For Ni2HgSi (P4/mmm), we look for the pressure that gives a density of 11.60 g/cm³ within 0.05 g/cm³. Each run is a calculation with PBE in VASP 6.6.1. Each run must use one of the following settings: 0, 4, 8, 12 and 16 GPa.

Starting at 8 GPa, the value comes out as 11.14 g/cm³.

It is known that pressure raises the density. With the present value too low, the search therefore continues with 12 GPa, and the result is 11.38 g/cm³.

According to a straight line through the last two points, the target lies at roughly 15.7 GPa. At 16 GPa, the nearest available setting, the value is 11.60 g/cm³.

This result lies within the tolerance of the target, and the search ends here.